## Searching crystals that contain vanadium for a target elastic constant C11

We search 14 crystals that contain vanadium for an elastic constant C11 of 257.50 GPa, allowing 20.00 GPa. One candidate at a time is calculated with MACE-MPA-0 in MACE 0.3.16. Earlier calculations give the formation energy of each candidate:

| candidate | structure | formation energy (eV/atom) |
|---|---|---|
| TiVC2 | P4/mmm | -0.7083 |
| Ta3Nb4VC4 | P3m1 | -0.5551 |
| TaV2N3 | P-6m2 | -0.9631 |
| TaNb2VC4 | R3m | -0.5129 |
| VBC2 | R3m | 0.3470 |
| VCo6Si6 | P6/mmm | -0.4567 |
| NbVN2 | P321 | -0.8357 |
| CsV2P2 | I4/mmm | -0.5391 |
| V2MnCoP2 | R3m | -0.4607 |
| V7Ni | I4/mmm | -0.0425 |
| HfVMn2 | Heusler | -0.1949 |
| V3Mn3Ga2N2 | P-4m2 | -0.5343 |
| V7Cu | Im-3m | 0.0443 |
| VMn3 | Cu3Au type | -0.0333 |

For crystals that contain vanadium, earlier results link formation energy and elastic constant C11: where the formation energy is higher, the elastic constant C11 is mostly lower. This trend guides the choice.

The calculation for VCo6Si6, the first candidate, gives 322.34 GPa.

Above the target: the next choice is HfVMn2, with a higher formation energy of -0.1949 eV/atom, giving 312.83 GPa.

The value exceeds the target. A crystal with a higher formation energy is next, VMn3 with -0.0333 eV/atom, and it gives 96.74 GPa.

A straight line through the last two results puts the target at a formation energy of about -0.1535 eV/atom. Of the remaining candidates, V7Ni comes nearest, at -0.0425 eV/atom, and gives 259.82 GPa.

The match is within the tolerance, so the search over crystals is complete.